The question was at which biaxial strain in the (100) plane the density of PbTiO3 (P4mm) reaches 7.10 g/cm³, within 0.02 g/cm³. We answered it with revPBE calculations in SIESTA 5.4.2. Runs were only possible at -1.2, 0, +1.2 and +2.4 %.

Starting at 0 %, we obtained 7.00 g/cm³.

Because stretching a crystal usually lowers its density and the last result was too low, the next setting followed directly: −1.2 %. Its run gave 7.10 g/cm³.

This was within the tolerance, so the search ended after two runs.